# On locating a prescribed elastic constant C11 among crystals of space group P4/mmm that contain rhodium

Among 12 crystals of space group P4/mmm that contain rhodium, a crystal is sought whose elastic constant C11 is 264.9 GPa, to within 6.0 GPa. For this purpose the elastic constant C11 is calculated candidate by candidate with SevenNet-l3i5 using SevenNet 0.13.0.

Values of the formation energy are available from earlier calculations for all candidates and are summarised in the following table.

```
candidate,formation energy (eV/atom)
NbCo2Rh,-0.2409
Ti2PtRh,-0.8312
Ga2PtRh,-0.5913
Al2PtRh,-1.0365
Al4CoRhIr2,-0.9148
TaCo2Rh,-0.3355
AlCuRh2,-0.5556
NbNi2Rh,-0.3276
Al2CoRh,-0.8636
NbRhIr2,-0.5520
Al4CoCu2Rh,-0.5614
Al4Fe2CoRh,-0.6393
```

In earlier results for crystals of space group P4/mmm that contain rhodium, the elastic constant C11 mostly rises with the formation energy, a higher formation energy going with a higher elastic constant C11. This trend guides the selection.

As the first candidate, NbRhIr2 is taken. Its elastic constant C11 comes out as 387.4 GPa. The value is too high. The next candidate is therefore Al4CoRhIr2, whose formation energy is lower, at -0.9148 eV/atom, and for which 245.4 GPa is obtained. A linear estimate from the last two results puts the target at a formation energy of about -0.8650 eV/atom. The closest remaining candidate is Al2CoRh (-0.8636 eV/atom), for which 264.8 GPa is obtained. After three runs, Al2CoRh is found to meet the target, with 264.8 GPa.